The aim here is to find which of 14 films that contain barium has a density of states near the Fermi level of 1.351 states/eV per atom within 0.040 states/eV per atom, calculating the density of states near the Fermi level with PBEsol in Quantum ESPRESSO for one candidate at a time.

The following table gathers the mean nearest-neighbour distance of the candidates, taken from earlier calculations.

| candidate | crystal structure | film | mean nearest-neighbour distance (Å) |
|---|---|---|---|
| Ba3NaN(11-20) | P6_3/mmc | 12.5 Å | 2.98 |
| BaHfO2(11-20) | R3m | 7.3 Å | 2.11 |
| BaRu2As2(101) | I4/mmm | 7.8 Å | 2.59 |
| BaHgPb(001) | C2/m | 12.2 Å | 3.18 |
| BaCa(110) | CsCl type | 13.1 Å | 3.90 |
| BaPtSi(001) | P2_13 | 13.3 Å | 2.59 |
| BaSi2(11-20) | P6/mmm | 6.2 Å | 2.73 |
| BaCaSi2(001) | – | 8 Å, Ba at the surface | 2.73 |
| BaSr(010) | Cmmm | 16.8 Å | 4.09 |
| Ba2Ca3Si5(100) | – | 11 Å, Ba at the surface | 2.73 |
| BaAl2In2(010) | Imm2 | 4.7 Å | 2.90 |
| Ba3Sr(110) | Fm-3m | 10.3 Å | 4.12 |
| Ba2Ca5(100) | C2/m | 19.7 Å | 3.83 |
| Ba2RuO4(001) | I4/mmm | 6.7 Å | 2.22 |

The choice of candidates was guided by a trend seen earlier for films that contain barium: where the mean nearest-neighbour distance is larger, the density of states near the Fermi level is mostly higher as well.

The search begins with BaHfO2(11-20), which gives a density of states near the Fermi level of 0.671 states/eV per atom. Being too low, the result leads to BaHgPb(001), a candidate with a larger mean nearest-neighbour distance of 3.18 Å. Its calculation gives 0.490 states/eV per atom. Contrary to the rule of thumb, BaHgPb(001) takes the value further from the target, which shows that the mean nearest-neighbour distance does not decide everything, and the search continues. Since the result lies below the target, the next candidate has a larger mean nearest-neighbour distance. It is Ba3Sr(110), at 4.12 Å, and it gives 1.344 states/eV per atom. That matches 1.351 states/eV per atom within the tolerance, so this crystal is the one being looked for.